Screening tin-doped crystals that contain nitrogen by maximum gap near the Fermi level

The goal here is to find, among 12 tin-doped crystals that contain nitrogen, one with a maximum gap near the Fermi level of 0.40 eV, within 0.09 eV. Candidates were calculated one after another with PBEsol in VASP. The table lists the change in volume per atom of the candidates, as obtained in earlier calculations.

```
candidate  crystal structure                      defect  change in volume (%)
Y2Sc2InN5                R3m  Sn-doped, cell of 40 atoms                -0.423
Sc2AlInN4               P2/m  Sn-doped, cell of 32 atoms                 2.032
Sc3In2N5                R-3m  Sn-doped, cell of 30 atoms                -0.171
Ga2InN3                 P3m1  Sn-doped, cell of 36 atoms                 0.079
AlGa2N3                I-4m2  Sn-doped, cell of 30 atoms                 3.564
AlGaIn2N4                I-4  Sn-doped, cell of 32 atoms                 0.685
Al4GaN5                  R3m  Sn-doped, cell of 40 atoms                 1.995
Sc5InN6                 P2/m  Sn-doped, cell of 24 atoms                 0.518
Al2GaN3                   Cm  Sn-doped, cell of 36 atoms                 3.094
Si3Ge3N8                  Pm  Sn-doped, cell of 28 atoms                 3.890
GaBN2                   P3m1  Sn-doped, cell of 48 atoms                 1.867
AlN                 wurtzite  Sn-doped, cell of 36 atoms                 3.088
```

For tin-doped crystals that contain nitrogen, previous calculations suggest a simple rule: where the change in volume per atom is larger, the maximum gap near the Fermi level is mostly larger. The next candidate is picked accordingly. The first candidate is Sn-doped Al2GaN3, whose maximum gap near the Fermi level comes out at 2.58 eV. Too high, so we looked for a smaller change in volume per atom. The choice is Sn-doped Y2Sc2InN5, whose change in volume per atom is -0.423 %, and the result is 0.41 eV. This crystal is the one we were looking for, so the search stops here.